**Sn (diamond): thickness of a hydrogen-capped film with (001) faces required for a specified electron affinity**

The task is to find the thickness of a hydrogen-capped film with (001) faces at which the electron affinity of Sn (diamond) reaches 4.27 eV, within 0.03 eV. Each run is a PBE calculation in VASP 6.6.1. The workflow accepts 5, 6.6, 8.3 and 10 Å as settings and no others.

A first calculation at 6.6 Å gives 4.09 eV. The value is below the target, and the direction is not yet known. A second run is made at 10 Å, giving 4.43 eV. The target lies between the results at 6.6 Å and 10 Å, so the next run is at 8.3 Å, between them. It gives 4.28 eV. That lies within the tolerance, which ends the search.